**Screening crystals of space group Pc for a given formation energy**

Question: which of 12 crystals of space group Pc reaches a formation energy of -0.37 eV/atom, within 0.07 eV/atom? Candidates are taken one by one and calculated with PBEsol in VASP.

The table below collects the volume per atom for every candidate, as found in earlier calculations.

\begin{tabular}{lr}
\hline
candidate & volume per atom (Å³) \\
\hline
HfWO4 & 10.78 \\
CaZrHg2S4 & 23.26 \\
AlGaCu2Te4 & 26.86 \\
PdPtI4 & 31.24 \\
MgCdSeS & 25.30 \\
Li2GeSnN2O2 & 11.97 \\
ZnCd3Se4 & 26.66 \\
PdPtCl4 & 23.87 \\
TaNbAsP & 16.30 \\
BeAg2SiO4 & 11.08 \\
PdPtBr4 & 26.70 \\
VWO4 & 10.35 \\
\hline
\end{tabular}

The choice is guided by a trend seen earlier for crystals of space group Pc. Those with a larger volume per atom mostly show a higher formation energy. The first candidate is VWO4, with a formation energy of -2.26 eV/atom. That is below the target, so the next candidate has a larger volume per atom: AlGaCu2Te4, at 26.86 Å³. It gives -0.26 eV/atom. A straight line through the last two results puts the target at a volume per atom of about 25.95 Å³. Of the crystals left, MgCdSeS comes nearest, at 25.30 Å³, and gives -0.95 eV/atom. A linear estimate through the last two points gives a volume per atom of about 26.61 Å³. The remaining crystal closest to that is ZnCd3Se4, at 26.66 Å³. It comes out at -0.58 eV/atom. The linear estimate from the last two results is a volume per atom of about 27.43 Å³. The closest remaining candidate is PdPtBr4 (26.70 Å³). It gives -0.41 eV/atom. This crystal is the one that was looked for, so the search stops here.